We screen 10 cadmium-doped crystals for a change in volume per atom of 0.90 %, with a tolerance of 0.20 %. Each calculation uses r2SCAN in VASP and treats a single candidate.

For each candidate, the distance to the site's neighbours is known from previous calculations. These values are shown below.

```
candidate	crystal structure	defect	mean distance to neighbours (Å)
Al4Ag3	I4/mmm	Cd-doped, cell of 35 atoms	2.885
Cu3AsS4	P-43m	Cd-doped, cell of 32 atoms	2.514
Cu3Sn	P6_3/mmc	Cd-doped, cell of 24 atoms	2.738
Ga2InAs2P	P3m1	Cd-doped, cell of 24 atoms	2.565
HfSiO4	I4_1/amd	Cd-doped, cell of 36 atoms	2.317
Al2InN3	P3m1	Cd-doped, cell of 48 atoms	2.175
AlGaIn2P4	P-4m2	Cd-doped, cell of 32 atoms	2.541
Li3TlTe3	Pm-3m	Cd-doped, cell of 28 atoms	2.933
LaYAl2O6	R32	Cd-doped, cell of 40 atoms	2.156
AlNi7	Fm-3m	Cd-doped, cell of 32 atoms	2.560
```

In earlier results for cadmium-doped crystals, a larger distance to the site's neighbours usually accompanies a smaller change in volume per atom. Candidates are chosen with this in mind.

We start with Cd-doped Cu3AsS4, which gives 3.15 %.

Since the value is above the target, we try Cd-doped Al4Ag3, with a larger distance to the site's neighbours of 2.885 Å. This gives 1.00 %.

The search is complete after two runs, as this crystal meets the target within the tolerance.